We have 11 crystals that contain magnesium and want one whose band gap is 1.164 eV, give or take 0.100 eV. We calculate the band gap for one candidate after another with HSE06@PBE in GPAW. Before these calculations, we relax the crystal structures with a different method, PBE. The table gives the mean atomic mass of each candidate, which we know from the start:

```
candidate	structure	mean atomic mass (u)
Mg2Cd2HgSe5	P3m1	86.9
MgAgF3	cubic perovskite	37.8
MgZnGeO4	I2_12_12_1	32.3
Mg3Cd3Se2S4	P3m1	58.0
MgZnSi2N4	Pc	25.2
Mg2TeSe	P-4m2	63.8
MgSnO3	R32	38.2
MgCdB4C4	P2/m	22.8
Ba3MgP2O	P4/mmm	73.5
MgO	P4_2/mnm	20.2
MgZnSiSnO6	R3	33.2
```

If we look at earlier results for crystals that contain magnesium, a higher mean atomic mass mostly comes with a smaller band gap. We choose the next candidate with that in mind. We start with Mg2TeSe, and its band gap comes out at 2.696 eV. The result is above the target, so we go for a higher mean atomic mass. With Mg2Cd2HgSe5, at 86.9 u, we get 0.994 eV. That lands too low. We choose Ba3MgP2O, which has a lower mean atomic mass of 73.5 u, and get 1.139 eV. This crystal fits 1.164 eV, and the search ends here after three runs.